### Finding a target minimum direct gap among films with (100) faces

The question was which of 15 films with (100) faces had a minimum direct gap of 1.637 eV, within 0.100 eV. We calculated the minimum direct gap one candidate at a time, with PBE in VASP 6.6.1. Earlier work had computed the mean nearest-neighbour distance for all candidates. The values follow.

```
candidate        crystal structure                     film  mean nearest-neighbour distance (Å)
Ga2O3(100)                       –  12 Å, Ga at the surface                               1.8885
ZnHg4Te5(100)                I-4m2                    9.3 Å                               2.7623
GaIn2Sb2As(100)               Imm2                    8.9 Å                               2.6245
Sr2MgWO6(100)                 I4/m                    8.4 Å                               1.9995
SnO2(100)                     I4/m                    5.4 Å                               2.0534
Al3Sb2P(100)                 I-4m2                   10.6 Å                               2.5265
Cd5TeSe4(100)                I-4m2                    4.5 Å                               2.6256
Sr2ZrSnO6(100)                I4/m                    8.7 Å                               2.1319
ZrHfO4(100)                   Pmmn                    5.4 Å                               2.0638
ZnSb(100)                     Pbca                    9.4 Å                               2.6509
MgTiO3(100)                   C2/m                   19.0 Å                               1.8708
GaPSe4(100)                    I-4                    6.0 Å                               2.2439
Te5Se(100)                      C2                    5.8 Å                               2.9732
AgInTe2(100)               P-42_1m                    3.7 Å                               2.7345
HfO2(100)                 P4_2/mnm                   12.1 Å                               2.0290
```

For films with (100) faces, earlier data linked mean nearest-neighbour distance and minimum direct gap. A larger mean nearest-neighbour distance mostly came with a smaller minimum direct gap. That guided which candidate we tried. A first calculation on ZnHg4Te5(100) gave a minimum direct gap of 0.668 eV. The value fell short, so we moved to a smaller mean nearest-neighbour distance. Al3Sb2P(100), at 2.5265 Å, gave 0.849 eV. That was too low. So a crystal with a smaller mean nearest-neighbour distance came next: GaPSe4(100), with 2.2439 Å. It gave 1.622 eV. That was within the tolerance, so this crystal was the one sought. No more crystals were tried.